In this exercise we ask at which strain along [100] under uniaxial stress the volume per atom of Hf3N2O3 (Cmcm) reaches 13.885 Å³, within 0.005 Å³. We answer it with r2SCAN calculations in the unnamed plane-wave code. The available settings are limited to -2.25, -1.5, -0.75 and 0 %.

We start at 0 %. The result is 13.949 Å³. So far the result is too high. Here it helps that stretching a crystal usually gives it more volume. Following that, we move to -1.5 %, which gives 13.883 Å³. That is within the tolerance of the target, so no further runs are needed.